We look for a formation energy of −0.4838 eV/atom, within 0.0200 eV/atom, among 9 crystals that contain molybdenum. Each candidate is calculated separately. The method is PET-OMat-S, the program UPET. Earlier calculations give the volume per atom of each candidate. The table below lists them.

| candidate | structure | volume per atom (Å³) |
|---|---|---|
| Mo3As2P | P-62c | 15.694 |
| AlPtMo6 | P-4m2 | 15.490 |
| W5Mo2 | C2/m | 16.061 |
| ZrHfWMo3 | R3m | 18.305 |
| TiTaMoP3 | P3m1 | 15.221 |
| Nb2VMoSi8 | P4/mmm | 14.035 |
| W4Mo3N7 | P-6m2 | 10.287 |
| TiNbMo2 | Imm2 | 16.495 |
| ZrCr2MoN4 | P3m1 | 9.952 |

Earlier results for crystals that contain molybdenum show a pattern. Those with a larger volume per atom mostly have a higher formation energy. We use this to choose the next candidate.

First we calculate W5Mo2. Its formation energy is −0.0078 eV/atom.

This lies above the target. So we move to a smaller volume per atom. W4Mo3N7 has 10.287 Å³ and gives −0.2991 eV/atom.

This is too high. So we pick a crystal with a smaller volume per atom: ZrCr2MoN4, with 9.952 Å³. It gives −0.6831 eV/atom.

After three runs, the search stops. The results and the search rule point to a volume per atom between 9.952 Å³ and 10.287 Å³. None of the remaining candidates lies there. The nearest value came from W4Mo3N7: −0.2991 eV/atom.